The task is to find the biaxial strain in the (110) plane for which the in-plane stress of Rh (fcc) equals -7.0 GPa, allowing 1.0 GPa. Runs are done with OFR2 in VASP. Only -2, -1, +1 and +2 % can be run, and nothing else is available.

At +1 % the result is 6.0 GPa. -2 % next, because the value is too high and more stretching needs more tensile stress. Result: -13.2 GPa.

Drawing a straight line through the last two points puts the target near -1.0 %. The closest setting on offer is -1 %. Result: -6.4 GPa. That meets the target of -7.0 GPa within tolerance. No further runs needed.